Task: find the pressure that brings the density of TiBiO3 (cubic perovskite) to 8.53 g/cm³. The result may deviate by 0.02 g/cm³. We compute with PBEsol in VASP 6.6.1. The available settings are 0, 2, 4 and 6 GPa. No others can be used.

We start at 0 GPa. The result is 8.39 g/cm³. The value so far is too low. We know that pressure raises the density. The next setting is therefore 4 GPa. It gives 8.56 g/cm³. The results at 0 GPa and 4 GPa bracket the target. We try 2 GPa, which lies in between. The value is 8.48 g/cm³. The target 8.53 g/cm³ lies between the results for 2 GPa and 4 GPa. No setting exists between these two. Neither result is within the tolerance. The best available is 4 GPa, giving 8.56 g/cm³. A line through both results meets the target at roughly 3.2 GPa.